# Which of the crystals that contain tungsten has the wanted density of states near the Fermi level?

Which of 12 crystals that contain tungsten has a density of states near the Fermi level of 0.54 states/eV per atom, within 0.02 states/eV per atom? I calculate the density of states near the Fermi level with r2SCAN in VASP, one candidate at a time. The crystal structures used here had already been relaxed with PBE. The following list shows the mean atomic mass of all candidates, which is available before the search begins.

| candidate | structure | mean atomic mass (u) |
|---|---|---|
| PdWGe | P-62m | 121 |
| NbWSiC | R3m | 79 |
| TaWC2 | R-3m | 97 |
| NiW3 | Cu3Au type | 153 |
| W2Mo | C2/m | 155 |
| TaW | P2/m | 182 |
| WMo3 | R-3m | 118 |
| NbWCN | P3m1 | 76 |
| WMo2 | I4/mmm | 125 |
| TaNb2W2 | I4/mmm | 147 |
| AgW | Cmmm | 146 |
| WMoS6 | P4mm | 59 |

For crystals that contain tungsten, earlier results suggest that the density of states near the Fermi level is mostly higher where the mean atomic mass is higher. I let this guide the search.

My first calculation is for TaNb2W2, and it gives 0.84 states/eV per atom. That is too high, so I turn to a crystal with a lower mean atomic mass: TaWC2, whose mean atomic mass is 97 u. It gives 0.37 states/eV per atom. From the last two results, a straight line suggests a mean atomic mass near 115 u. I take WMo3, the nearest of those left at 118 u, and obtain 0.52 states/eV per atom. With this crystal I have found the one with 0.54 states/eV per atom, after three runs in all.